Which of 12 crystals of space group P-6m2 that contain carbon has a formation energy of -0.721 eV/atom, to within 0.040 eV/atom? To answer this, candidates are calculated one after another with PET-OMat-S in UPET.

The mean nearest-neighbour distance of each candidate is known from earlier calculations and is listed below.

```json
[
  {"candidate": "Cr4AlGeC2", "mean nearest-neighbour distance (Å)": 2.14},
  {"candidate": "Zr4ZnAlC2", "mean nearest-neighbour distance (Å)": 2.48},
  {"candidate": "MgBC", "mean nearest-neighbour distance (Å)": 1.93},
  {"candidate": "RuWCN", "mean nearest-neighbour distance (Å)": 2.15},
  {"candidate": "WMo2C3", "mean nearest-neighbour distance (Å)": 2.20},
  {"candidate": "AlMoC2", "mean nearest-neighbour distance (Å)": 2.02},
  {"candidate": "ZrMoC2", "mean nearest-neighbour distance (Å)": 2.22},
  {"candidate": "TiNb2CN2", "mean nearest-neighbour distance (Å)": 2.22},
  {"candidate": "Ti4ZnGaC2", "mean nearest-neighbour distance (Å)": 2.30},
  {"candidate": "ZrTaC2", "mean nearest-neighbour distance (Å)": 2.27},
  {"candidate": "NbW2C3", "mean nearest-neighbour distance (Å)": 2.11},
  {"candidate": "Hf6AlSiC4", "mean nearest-neighbour distance (Å)": 2.37}
]
```

Among crystals of space group P-6m2 that contain carbon, a larger mean nearest-neighbour distance has in earlier results mostly gone with a lower formation energy, and the selection is guided accordingly.

Starting with AlMoC2, one obtains a formation energy of 0.223 eV/atom. Since the result is too high, the search moves to a larger mean nearest-neighbour distance. The candidate Hf6AlSiC4, whose mean nearest-neighbour distance is 2.37 Å, gives -0.879 eV/atom. Drawing a straight line through the two most recent results, one expects the target at a mean nearest-neighbour distance of roughly 2.32 Å. Among those left, Ti4ZnGaC2 (2.30 Å) is nearest, and its result is -0.693 eV/atom. This crystal therefore meets the target of -0.721 eV/atom, and the search concludes after three runs.